## Strain along [0001] under uniaxial stress as a means of setting the density of MoN (P6_3/mmc)

At which strain along [0001] under uniaxial stress does the density of MoN (P6_3/mmc) come to 9.22 g/cm³, to within 0.01 g/cm³? Calculations with MACE-MPA-0 in MACE 0.3.16 are used to answer this. Calculations are available only at the following settings: -0.8, 0, +0.8 and +1.6 %.

The search begins at 0 %, where the result is 9.19 g/cm³.

So far the result is too low. It is known that stretching a crystal usually lowers its density. The search therefore moves to -0.8 %, which yields 9.22 g/cm³. The deviation from the target is within the tolerance, and the search stops here.